# Finding the biaxial strain in the (001) plane that gives SnO2 (rutile) a target band gap

At which biaxial strain in the (001) plane does the band gap of SnO2 (rutile) come to 0.86 eV, within 0.01 eV? Calculations with LDA in GPAW answer the question. The crystal structures come from an earlier relaxation with PBEsol. A run is possible at -1.6, -0.8, 0, +0.8 and +1.6 %, and at no setting in between or beyond.

Starting at −0.8 %, the calculation gives 0.93 eV. That is too high, and one run does not show which way to go, so a second run follows at +0.8 %. It gives 0.79 eV.

Drawing a straight line through the last two results, we expect the target at about 0.00 %. The run at 0 %, the nearest option, yields 0.86 eV. With this result inside the tolerance, the search is complete.